This part of the data set looks for a crystal among 16 crystals of space group I-4m2 that contain nitrogen whose minimum direct gap is 0.43 eV, to within 0.10 eV. Candidates are calculated one after the other with PBEsol in Quantum ESPRESSO.

Before any calculation of the target property, the mean atomic mass of every candidate was already available, as listed below.

\begin{tabular}{lr}
\hline
candidate & mean atomic mass (u) \\
\hline
Mg4PNCl2 & 26.64 \\
Ga2InB2N5 & 34.59 \\
YSc2GaN4 & 38.07 \\
Mg4SbNCl2 & 37.99 \\
Sc2AlInN4 & 35.97 \\
AlGa4As4N & 61.96 \\
YSc2InN4 & 43.71 \\
YSc2AlN4 & 32.73 \\
YScIn2N4 & 52.44 \\
Ga4InN5 & 46.37 \\
Al2Ga5InN8 & 39.34 \\
Sc5Al2InN8 & 31.60 \\
Mg4AsNCl2 & 32.13 \\
ZrBN2Cl & 33.10 \\
Ga3B2N5 & 30.08 \\
Al2In3N5 & 46.85 \\
\hline
\end{tabular}

In earlier results for crystals of space group I-4m2 that contain nitrogen, a smaller minimum direct gap mostly appears together with a higher mean atomic mass, and the search used this relation to decide which candidates to calculate.

1. Calculating Sc2AlInN4 first yields a minimum direct gap of 1.54 eV.
2. The result is too high. A crystal with a higher mean atomic mass is chosen next, namely Al2In3N5, with 46.85 u, and the calculation gives 0.46 eV.

This crystal is therefore the one the search was looking for, found after two runs.